**Tuning the strain normal to the plane of Ta3Co5Rh2Ru2 (Pmm2) by biaxial strain in the (001) plane**

At which biaxial strain in the (001) plane does the strain normal to the plane of Ta3Co5Rh2Ru2 (Pmm2) reach 3.04 %, within 0.30 %? Calculations with MACE-MPA-0 in MACE 0.3.16 answer the question. Calculations are available only at -3, -1.5, +1.5 and +3 %.

A first run at -1.5 % yields 1.55 %. So far the value is too low. It is known that a crystal that is stretched in a plane usually gets thinner across it, and this points to -3 % as the next setting. The calculation there gives 3.10 %. The target is reached within the tolerance, and the search finishes here.